For MnFe2Si (Heusler), the question is which share of Fe replaced by Rh gives a density of 9.054 g/cm³, within 0.080 g/cm³. Calculations with PBEsol, run in the unnamed plane-wave code, are used to answer it. The data set covers the settings 0, 12.5, 50, 87.5 and 100 % and no others.

The first run, at 50 %, gives 8.541 g/cm³. Too low so far. A second point is needed to see the direction, and the run at 0 % gives 7.691 g/cm³. A linear estimate from the last two results puts the target near 80 %. We run the closest available setting, 87.5 %, and obtain 9.106 g/cm³. This meets the target within the tolerance, and the search stops after three runs.